**Finding the thickness of a film with (10-10) faces that gives Ti4Al2CN (P-3m1) a target surface energy**

At what thickness of a film with (10-10) faces does the surface energy of Ti4Al2CN (P-3m1) come to 2.765 J/m², within 0.010 J/m²? To find out, we ran PBEsol calculations in VASP at several settings. The settings open to us are 5.2, 7.8, 10.4 and 13 Å, and no runs are possible in between.

The search begins at 13 Å, where the value is 2.819 J/m².
The first run used the setting at the very end of the range, and its result came out too high. That leaves only the settings on one side of it, so the next run used 7.8 Å, which gave 2.769 J/m².
That is close enough to the target of 2.765 J/m², and no further runs are needed.